Biaxial strain in the (010) plane required for a target strain normal to the plane in W3MoSe2S6 (Imm2)

Target: a strain normal to the plane of -0.328 % for W3MoSe2S6 (Imm2), within 0.070 %. Parameter: biaxial strain in the (010) plane. Method: PBE+D3(BJ) in VASP 6.6.1. Settings other than -2, -1, +1 and +2 % cannot be run.

The search starts at -1 %, with a result of 0.351 %. The current result is too high. Since a crystal that is stretched in a plane usually gets thinner across it, the next run uses +2 %, on the side this indicates. It gives -0.664 %. A straight line through the last two points meets the target at about +1.0 %, so the next run is at +1 %, the nearest available setting. It gives -0.334 %. This meets the target of -0.328 % within the tolerance, and the search stops here.